We search 10 crystals of four elements for one with a volume per atom of 14.25 Å³, within 0.10 Å³, and calculate the volume per atom with CHGNet 0.3.0 in the chgnet package for one candidate at a time.

Below, we list the mean atomic mass of each candidate, available before the search.

```
candidate           mean atomic mass (u)
Ti4CrMoN6 (C2/m)                      35
ZnGeSn2N4 (I-4)                       54
ZnCdW2O8 (P2)                         56
NiPtSiGe (Pmn2_1)                     89
Sr3FeWO7 (I4mm)                       51
Ca2VGeO6 (P4/mmm)                     30
MnFeCoPt (P4mm)                       91
Sr2VGaO6 (Fm-3m)                      39
Hf2VWO8 (Cmmm)                        60
Sc2GeTe2Se2 (Imm2)                    82
```

Earlier results for crystals of four elements show that those with a higher mean atomic mass mostly have a larger volume per atom, and this guides the choice.

1. The first candidate is Sc2GeTe2Se2, and its volume per atom comes out at 26.85 Å³.
2. To bring the value down, we take Ca2VGeO6, a crystal with a lower mean atomic mass of 30 u. The result is 11.16 Å³.
3. By linear estimate from the last two results, the target lies near a mean atomic mass of 40 u. The closest remaining candidate, Sr2VGaO6 at 39 u, gives 11.84 Å³.
4. The last value lies below the target, so the next candidate needs a higher mean atomic mass. We choose Sr3FeWO7 (51 u), which gives 14.16 Å³.

With this result the crystal matches 14.25 Å³, and the search stops after four runs.